The task is to find, among 10 crystals with the Heusler structure, a crystal whose minimum optical phonon frequency is 150 cm⁻¹ to within 4 cm⁻¹. Each candidate is calculated in turn with EAM, using LAMMPS. Before starting, we gather the volume per atom of each candidate from earlier calculations in the following table.

| candidate | volume per atom (Å³) |
|---|---|
| CuAgPt2 | 14.393 |
| Ta2CoMo | 15.822 |
| AlCu2Pt | 12.807 |
| FeCoPd2 | 13.102 |
| AgAuPd2 | 16.009 |
| FeCoNi2 | 11.293 |
| Fe2CoNi | 11.451 |
| TiCu2Ag | 14.910 |
| ZrAlCu2 | 15.233 |
| TiTaCu2 | 14.452 |

The choice of candidates is guided by earlier results for crystals with the Heusler structure, in which a larger volume per atom mostly comes with a lower minimum optical phonon frequency. As a first candidate we take Ta2CoMo, which gives 122 cm⁻¹. Since we are below the target, the next candidate should have a smaller volume per atom. We choose TiTaCu2, whose volume per atom is 14.452 Å³, and get 171 cm⁻¹. A straight line through the last two results puts the target at a volume per atom of about 15.039 Å³. Of the candidates left, TiCu2Ag is closest, at 14.910 Å³. It gives 160 cm⁻¹. From the last two results, a linear estimate gives a volume per atom of roughly 15.326 Å³. Among the candidates left, ZrAlCu2 is nearest with 15.233 Å³. The result is 157 cm⁻¹. After four runs, the search ends without a match. Judging by the results so far and the rule that guided the search, the crystal we want should have a volume per atom between 15.233 Å³ and 15.822 Å³, yet none of the untried candidates falls in that range. The closest result was that of ZrAlCu2, at 157 cm⁻¹.